**Pressure as a control parameter for the lattice parameter a of Cr4AlCuS8 (F-43m)**

The question addressed here is the pressure needed for the lattice parameter a of Cr4AlCuS8 (F-43m) to reach 9.754 Å within 0.020 Å. It is answered by SevenNet-0 calculations run in SevenNet. Calculations are available only at 0, 3, 6, 9 and 12 GPa.

Beginning at 0 GPa, the calculation returns 9.963 Å. It is known that pressure usually shortens the lattice parameters. Given a result that is too high, the search continued with 3 GPa, which gave 9.856 Å. A linear estimate from the last two runs places the target near 5.9 GPa. The closest setting that can be used is 6 GPa, and it yields 9.759 Å. This lies within the tolerance, and the search ends after three runs.